Goal: find the strain along [001] under uniaxial stress that gives MgScNO (P4/mmm) a density of 3.859 g/cm³, to within 0.005 g/cm³. Each run is an r2SCAN calculation in VASP 6.6.1. The search is limited to -2.4, -1.2, 0, +1.2 and +2.4 %. Runs at other settings are not possible.

First run: +2.4 %, giving 3.835 g/cm³. The current value is too low, and stretching a crystal usually lowers its density. We therefore try +1.2 % and get 3.861 g/cm³. That is close enough to 3.859 g/cm³. The search stops after two runs.